The search covers 15 crystals with the zinc-blende structure and looks for an effective hole mass of 0.154 mₑ within 0.020 mₑ. Each candidate is calculated in turn with MS2 in GPAW. Each candidate's minimum direct gap, as obtained in earlier calculations, is given here.

```
candidate  minimum direct gap (eV)
BeTe                          4.10
AlP                           4.07
SiC                           4.88
BP                            4.22
BeSe                          5.19
BAs                           3.92
GaP                           2.27
CdTe                          1.02
GaSb                          0.42
GaAs                          0.85
AlSb                          2.29
SiGe                          2.52
BN                            9.83
ZnSe                          1.68
ZnTe                          1.61
```

For crystals with the zinc-blende structure, the effective hole mass is mostly larger where the minimum direct gap is larger, according to earlier results. The next candidate is chosen on this basis.

GaSb comes first and gives 0.062 mₑ. Since the value is too low, the next candidate is GaP, whose minimum direct gap is larger (2.27 eV). Result: 0.233 mₑ. A straight line through the last two results puts the target at a minimum direct gap of about 1.42 eV. Of the remaining candidates, ZnTe comes nearest (1.61 eV) and gives 0.212 mₑ. Since the value is too high, the next candidate is GaAs, whose minimum direct gap is smaller (0.85 eV). Result: 0.112 mₑ. Linear estimate: minimum direct gap of about 1.17 eV. Nearest remaining candidate: CdTe (1.02 eV), giving 0.190 mₑ. After five runs, the search stops with no crystal found. The results and the guiding rule place the required minimum direct gap between 0.85 eV and 1.02 eV. None of the remaining candidates lies there, and the nearest value obtained is 0.190 mₑ, for CdTe.